## Screening crystals that contain sodium for a target maximum zone-centre phonon frequency without LO shift

This search covers 10 crystals that contain sodium. The target maximum zone-centre phonon frequency without LO shift is 537 cm⁻¹, within 20 cm⁻¹. Candidates are calculated one after the other with PBEsol in the unnamed plane-wave code. The volume per atom of every candidate is known from earlier calculations:

| candidate | structure | volume per atom (Å³) |
|---|---|---|
| NaBiS2 | R-3m | 23.46 |
| NaInS2 | R-3m | 20.73 |
| NaMgAlSe3 | C2/c | 23.64 |
| Na2InAgO2 | I4mm | 16.86 |
| Na5AgTe3 | P-62m | 32.30 |
| NaLiAl2O4 | C2/m | 8.85 |
| Na6CdCl8 | Fm-3m | 23.43 |
| KNa2AgO2 | I4mm | 18.17 |
| NaSnP | P4/nmm | 26.25 |
| NaAlO2 | R-3m | 9.47 |

Guide for the search: in earlier results for crystals that contain sodium, the maximum zone-centre phonon frequency without LO shift is mostly lower where the volume per atom is larger.

The first candidate, NaInS2, gives 284 cm⁻¹.

This is too low. The next choice is NaAlO2, whose volume per atom is smaller, at 9.47 Å³. It gives 665 cm⁻¹.

The result is too high. Next is a crystal with a larger volume per atom: Na2InAgO2, with 16.86 Å³. It gives 533 cm⁻¹.

This is the crystal we were looking for. No further candidate is needed.